Which of 13 crystals of three elements has a density of 17.6 g/cm³, within 0.3 g/cm³? The density is calculated for one candidate at a time, with r2SCAN in VASP. The mean atomic mass of each candidate is already known:

| candidate | structure | mean atomic mass (u) |
|---|---|---|
| Al5InAs6 | Pm | 58.27 |
| Na3TeF | Pm-3m | 43.11 |
| HfMo2N3 | C2/m | 68.74 |
| Cs3CuO | P6_3/mmc | 95.66 |
| AlIn2Sb3 | Pm | 103.65 |
| Pb3Se2S | P-3m1 | 135.27 |
| Si3Ge4C | P3m1 | 48.35 |
| MgHgTe2 | R3m | 120.02 |
| SnPb5Se6 | C2/m | 135.71 |
| GaAuRe2 | P4/mmm | 159.78 |
| Sr3SiS | Imma | 64.60 |
| CrAgO2 | C2/m | 47.97 |
| Ti3MoN2 | Imm2 | 44.59 |

The choice is guided by earlier results. In crystals of three elements, a higher mean atomic mass mostly comes with a higher density. The search begins with Pb3Se2S. It gives 7.9 g/cm³. This falls short. A higher mean atomic mass should help, so GaAuRe2 is tried. Its mean atomic mass is 159.78 u, its result 17.8 g/cm³. The result matches 17.6 g/cm³ within the tolerance. The search among the crystals stops here.